Our question is which of 14 crystals of four elements has a minimum direct gap equal to 3.946 eV, within a tolerance of 0.200 eV. We answer it by calculating one candidate at a time, with HSE06@PBE in GPAW 26.7.0. The geometry of each crystal was fixed in advance by a relaxation with PBE.

Before we begin, we collect the known values of mean atomic mass for all candidates in a table.

| candidate | structure | mean atomic mass (u) |
|---|---|---|
| CsRb3ICl3 | Pm-3m | 77.8 |
| ZrTa2CdO8 | Cm | 57.8 |
| YAl2InN4 | P-42m | 39.2 |
| ZrHfCd2O6 | R3 | 59.1 |
| Hg4GeSnSe8 | C2 | 116.1 |
| SnPbTeS | R3m | 121.4 |
| Cd3HgSe2S2 | Pmm2 | 95.0 |
| KLaZr2O6 | Pmma | 45.6 |
| Ba2NaLiAs2 | P-62m | 75.7 |
| Mg5PbTe5Se | P3m1 | 87.1 |
| Zn3TeSeS | Cm | 72.5 |
| Sr2ZnWO6 | P2_1/c | 52.0 |
| Mg3PbTe2Se2 | Pm | 86.7 |
| Cs2Li2SiO4 | P-1 | 41.3 |

Within crystals of four elements, earlier results show that the minimum direct gap is mostly smaller when the mean atomic mass is higher. This observation guides the choice that follows.

A first calculation is made for Mg3PbTe2Se2. The result is 2.353 eV. Because this is too low, the next run is for ZrHfCd2O6, a crystal with a lower mean atomic mass (59.1 u). It yields 4.069 eV. With this result we have found the crystal we were looking for, and no further candidates need to be examined.